Goal: find the share of N replaced by C at which the mean nearest-neighbour distance of NbN (NiAs type) is 2.2231 Å, give or take 0.0010 Å. The calculations are done with PBE in CP2K 2026.2. Only a fixed set of settings is available for runs, namely 0, 33.3, 66.7, 83.3 and 100 %.

We start at 66.7 % and get 2.2369 Å.

The value is too high, but one run does not show the direction. We try 100 % next and get 2.2483 Å.

Drawing a straight line through the last two results puts the target near 26 %. We run the closest setting, 33.3 %, and get 2.2277 Å.

Right direction, but still short of the target. We continue to 0 % and get 2.2226 Å.

This falls inside the tolerance, so the search is finished.

Interpolated between the runs, exactly 2.2231 Å falls at about 3.3 %.